One candidate at a time, PET-OMAD-S calculations in UPET give the density of 12 crystals of space group I-4, until one reaches 4.38 g/cm³ within 0.20 g/cm³.

Already known for every candidate is the mean atomic mass, listed here:

```
candidate    mean atomic mass (u)
HfHg2Se4                      128
ZnCuAgSnTe4                   108
Li2CuS2                        28
BaSrMo2O8                      45
GaCuI4                        107
SiSnS4                         46
NaBeAgSnSe4                    72
AlIn4SbP4                      73
GaInAg2Te4                    114
AlGaIn2As4                     78
AgAuHgSiTe4                   130
AlBiO4                         50
```

The choice of candidate follows a trend from earlier results for crystals of space group I-4: where the mean atomic mass is higher, the density is mostly higher as well.

The first candidate is SiSnS4, with a density of 3.07 g/cm³. The result lies below the target. Next is AlGaIn2As4, whose mean atomic mass of 78 u is higher, and the calculation gives 5.12 g/cm³. Linear estimate from the last two results: a mean atomic mass of about 66 u. Nearest candidate left: NaBeAgSnSe4, with 72 u, giving 4.83 g/cm³. The result is too high, so the next candidate has a lower mean atomic mass: AlBiO4, with 50 u. It gives 4.28 g/cm³. The value meets the target 4.38 g/cm³ within the tolerance, so this crystal is the result of the search.